The goal is the pressure that brings the density of BN (wurtzite) to 3.544 g/cm³, within 0.004 g/cm³. We calculate with PBEsol in VASP. The data set contains runs at 0, 2.5, 5, 7.5 and 10 GPa only.

The first run, at 0 GPa, gives 3.501 g/cm³. The value so far is too low. Since pressure raises the density, the search moves to 2.5 GPa, which gives 3.523 g/cm³.

A straight line through the last two runs reaches the target at about 4.9 GPa. The nearest available setting is 5 GPa, which gives 3.545 g/cm³. This value falls within the tolerance of the target, so the search ends here after three runs.

All runs mentioned above appear in the table below, from first to last.

| pressure (GPa) | density (g/cm³) |
|---|---|
| 0 | 3.501 |
| 2.5 | 3.523 |
| 5 | 3.545 |